Search log for AlInP2 (P-4m2): which share of P replaced by Ge gives a distance to the site's neighbours of 2.548 Å, with a tolerance of 0.003 Å? Each point is a PBE calculation in GPAW 26.7.0. Of all possible settings, only 0, 6.25, 12.5 and 25 % can be used in a run.

The search starts at 25 %, which gives 2.585 Å. With the starting run at the edge of the range and its value too high, all remaining candidates lie on one side. Result for 12.5 %: 2.546 Å. This meets the tolerance. Search finished. For the record, interpolating between the runs puts exactly 2.548 Å near 13.14 %.